This record follows a search for the pressure that brings the lattice parameter a of RbLiTa2O6 (R32) to 5.455 Å, within 0.010 Å. All runs used PET-MAD-S 1.6 in UPET. Keep in mind that runs exist for 0, 5, 10 and 20 GPa only.

We start at 0 GPa, which gives 5.592 Å.

We know that pressure usually shortens the lattice parameters. With the value too high, the next run uses 10 GPa and gives 5.430 Å.

The runs at 0 GPa and 10 GPa fall on either side of the target. A run at 5 GPa, in between, gives 5.501 Å.

The target of 5.455 Å lies between the results for 5 GPa and 10 GPa, two neighbouring settings, and neither comes close enough. The best available is 10 GPa at 5.430 Å. Interpolating linearly between them puts the target at roughly 8.2 GPa.